Which of the films that contain tin has the required ionisation energy

The aim is to find, among 12 films that contain tin, one with an ionisation energy of 7.7 eV to within 0.1 eV. Each candidate was calculated in turn with PBE in CP2K 2026.2. Before the calculations, the structures were relaxed using PBEsol. Previous calculations provide the band gap for every candidate, listed below.

```
candidate	crystal structure	film	band gap (eV)
Sn3Se3S2O(110)	–	8 Å, O at the surface	0.6
Hf3SnO8(001)	Immm	6.8 Å	3.2
SrCaSn(010)	Pnma	10.3 Å	0.3
Mg2SnS3(010)	Immm	8.2 Å	1.1
Sn2TeSe(11-20)	R-3m	4.3 Å	1.0
Sn3N4(0001)	P6_3/m	3.4 Å	1.2
SiGeSn(100)	Ima2	6.2 Å, H-capped	1.2
SnO2(0001)	P3_221	6.3 Å	1.6
GeSnO4(010)	Cmmm	9.8 Å	0.8
GeSn2Te2S(11-20)	P3m1	6.3 Å	0.3
Cd2SnO4(010)	Pbam	14.9 Å	0.6
Ge2SnTe2Se(11-20)	P3m1	4.2 Å	0.7
```

The choice is guided by earlier results for films that contain tin: in these, a larger band gap usually comes with a higher ionisation energy.

For SiGeSn(100), the first candidate, the ionisation energy is 4.6 eV. Too low. A larger band gap should help, so Hf3SnO8(001) (3.2 eV) comes next, giving 7.7 eV. This is the crystal sought, so the search ends here.